The task is to find the biaxial strain in the (010) plane at which PbO (Pmn2_1) has a band gap of 3.326 eV, within 0.008 eV. The runs use GLLB-SC in GPAW. The crystal structures were relaxed beforehand with a different method, rev-vdW-DF2. The calculations can be done at -1.6, -0.8, 0, +0.8 and +1.6 % and at no other setting.

The first run is at 0 %. It gives 3.373 eV. A second run is needed to find the direction, since the value is too high. At −1.6 % it gives 3.252 eV. The last two runs define a straight line. It hits the target near −0.62 %. The run at −0.8 %, the nearest setting, gives 3.326 eV. The target was 3.326 eV. This result is within the tolerance, so the search ends.